Target: a density of 4.85 g/cm³ within 0.20 g/cm³, among 11 crystals with the rock-salt structure. Each candidate is calculated in turn with SevenNet-l3i5 in SevenNet. Already known mean atomic mass per candidate:

```
candidate  mean atomic mass (u)
TlBr                        142
NbAs                         84
TaP                         106
SrO                          52
HoSb                        143
NbP                          62
YS                           60
ZrAs                         83
ErS                         100
TmN                          91
LaO                          77
```

In earlier results for crystals with the rock-salt structure, mean atomic masses and densities mostly rise together: a higher mean atomic mass usually means a higher density. This guides the choice.

1. Candidate 1 is HoSb, with a density of 8.07 g/cm³.
2. The value is above the target, so the next candidate has a lower mean atomic mass. This is ErS (100 u), which gives 8.11 g/cm³.
3. Contrary to the rule of thumb, ErS moved the result away from the target. Something besides mean atomic mass matters here. The search goes on. Since the value is too high, we choose SrO, which has a lower mean atomic mass of 52 u. The calculation yields 4.88 g/cm³.

Match found after three runs: this crystal meets 4.85 g/cm³ within tolerance.